Target: a volume per atom of 13.05 Å³ for BaTiO3 (P4mm), within 0.02 Å³. Setting: biaxial strain in the (100) plane. Method: PBEsol in the unnamed code. Calculations are available only at 0, +0.8, +1.6 and +2.4 %.

Run one uses 0 % and gives 12.66 Å³. Because stretching a crystal usually gives it more volume, a result that is too low points to +0.8 %. That setting gives 12.79 Å³. Drawing a straight line through the last two results points to about +2.40 %. At the nearest setting, +2.4 %, the result is 13.06 Å³. The result lies within the tolerance. The search ends after three runs.